For Nb3MoO6 (R3), the biaxial strain in the (0001) plane is varied until the density lies within 0.006 g/cm³ of 7.003 g/cm³. The density at each setting is calculated with PBEsol in VASP 6.6.1. Runs are available only at -0.5, 0, +0.5 and +1 %.

We begin at 0 % and obtain 7.043 g/cm³. The current value is too high, and stretching a crystal usually lowers its density. This points to +1 % as the next setting. It gives 6.969 g/cm³. The last two results, joined by a straight line, point to about +0.54 %. We run the nearest available setting, +0.5 %, and obtain 7.005 g/cm³. This is within the tolerance, and the search ends.

For reference, the runs are listed below in the order performed.

| strain (%) | density (g/cm³) |
|---|---|
| 0 | 7.043 |
| 1 | 6.969 |
| 0.5 | 7.005 |